To identify a crystal with a heat capacity at 300 K of 25.8 J/(K·mol of atoms) (tolerance 0.1 J/(K·mol of atoms)) among 9 crystals that contain strontium, PBEsol calculations were run in VASP for one candidate at a time.

The mean atomic mass was already known for every candidate and is listed below.

```
candidate   structure  mean atomic mass (u)
Sr5CaBi2N2     I4/mmm                    92
SrTl        CsCl type                   146
Sr3SnO          Pm-3m                    80
SrCu2Ge2       I4/mmm                    72
Sr4SeS3         Pm-3m                    66
SrSi2        I4_1/amd                    48
Sr3CaSe4        Pm-3m                    77
Sr3CaZn2N4       Amm2                    49
Sr4Te3Se        Pm-3m                   102
```

The choice was guided by earlier results for crystals that contain strontium, in which a higher mean atomic mass mostly went with a higher heat capacity at 300 K.

For Sr5CaBi2N2, the first crystal calculated, the result was 23.9 J/(K·mol of atoms). The value was below the target. A crystal with a higher mean atomic mass, SrTl at 146 u, was calculated next and yielded 25.8 J/(K·mol of atoms). This matched the target of 25.8 J/(K·mol of atoms) within the tolerance, so this crystal was the one being looked for.